Searching crystals of space group Cm for a given band gap

Which of 13 crystals of space group Cm has a band gap of 1.307 eV, within 0.100 eV? The band gap is calculated with TPSS in VASP 6.6.1, one candidate at a time.

For each candidate the formation energy is already known from earlier calculations:

```
candidate,formation energy (eV/atom)
GaIn5Sb3As3,-0.129
Y2GaN3,-1.105
Mg3CdSe2S2,-1.208
AlGaIn4Sb6,-0.076
GaIn2N3,-0.063
ScAl3O6,-3.195
Ga3InO6,-1.770
GeC7,0.701
Al2In4As3P3,-0.295
GaIn5As6,-0.216
Sc3InO6,-3.046
Mg3CdSe4,-1.156
Mg3CdS4,-1.284
```

Among crystals of space group Cm, a higher formation energy mostly goes with a smaller band gap, according to earlier results. We use this to choose the next candidate.

1. Our first choice is Al2In4As3P3, and its band gap is 0.687 eV.
2. Since the value is too low, we choose Y2GaN3, whose formation energy is lower, at -1.105 eV/atom. Its result is 1.214 eV.

This crystal meets the target of 1.307 eV within the tolerance, so it is the one we wanted.